Aim: among 13 crystals of space group P3m1, find one with an effective electron mass of 0.19 mₑ (tolerance 0.01 mₑ). Each candidate is calculated in turn with r2SCAN, using the unnamed plane-wave code. From previous calculations, the band gap of each candidate is as follows.

```
candidate	band gap (eV)
MgZnHgTe3	0.8
K3NaTeSeO8	3.6
Sc4AlBN6	2.2
Cd2PbSe3	1.3
Cd4Te2SeS	0.6
YGa2In3N6	1.1
MgZn2CdS4	2.2
Ga2BSbAs2	1.0
K2GeSnSb2	0.3
YGa2BN4	2.1
Zn4Te2SeS	1.0
MgGePN	1.7
Mg3Zn3Se2S4	2.3
```

Earlier results for crystals of space group P3m1 show that those with a larger band gap mostly have a larger effective electron mass. Used this to choose the next candidate.

Began with MgZnHgTe3 and got 0.08 mₑ.

The value is too low, so the next pick has a larger band gap. Cd2PbSe3, with 1.3 eV, gives 0.24 mₑ.

A straight line through the last two results puts the target at a band gap of about 1.1 eV. Nearest of those left is YGa2In3N6, at 1.1 eV, and it gives 0.27 mₑ.

Against the rule of thumb, YGa2In3N6 ends up further from the target. Evidently the band gap alone does not decide it. Continuing the search. Result above target. Next candidate Ga2BSbAs2, whose band gap of 1.0 eV is smaller. It gives 0.20 mₑ.

This is the crystal sought (target 0.19 mₑ). Search stopped after four runs.